For Mg5Zn2O7 (I4/mmm), the aim is a uniaxial stress of −5.33 GPa within 0.50 GPa. The strain along [001] under uniaxial stress is varied, and each setting is calculated with SevenNet-l3i5 in SevenNet 0.13.0. The calculations are restricted to the following settings: -2.4, -1.2, +1.2 and +2.4 %.

We begin at −1.2 %, which yields −2.40 GPa. Because more stretching needs more tensile stress, a result that is too high tells us which side of the range to try next. We therefore choose −2.4 % and obtain −5.16 GPa. This lies within the tolerance, which completes the search.